This report tracks a search: we vary the biaxial strain in the (001) plane for Mn3SnC (Pm-3m) until its strain normal to the plane reaches 1.22 % within 0.10 %, calculating with PBE in GPAW. We restrict the search to -2, -1, +1 and +2 %, since the setup allows runs at these settings only.

We start at −1 % and get 0.59 %. The result so far is too low. Since a crystal that is stretched in a plane usually gets thinner across it, the search moves to −2 %, which gives 1.21 %. The value is close enough to 1.22 %, so no further runs follow.